Which strain along [1-100] under uniaxial stress gives Ga4TeSe3 (P3m1) the wanted minimum direct gap

The goal is to find the strain along [1-100] under uniaxial stress at which the minimum direct gap of Ga4TeSe3 (P3m1) comes to 0.500 eV, give or take 0.010 eV. The tool for this is PBE+D4, run in VASP 6.6.1. The geometries used here were relaxed in advance with PBE+D3(BJ). Runs were possible at a fixed set of values, namely -1.5, -0.75, 0, +0.75 and +1.5 %.

At 0 %, the first calculation yields 0.434 eV. Too low, then. One point alone does not reveal the direction, so the next run is at +0.75 %. It returns 0.373 eV. A straight line through the last two runs reaches the target at about -0.81 %. The nearest available setting is -0.75 %, which gives 0.495 eV. That is within the tolerance, so the search ends here.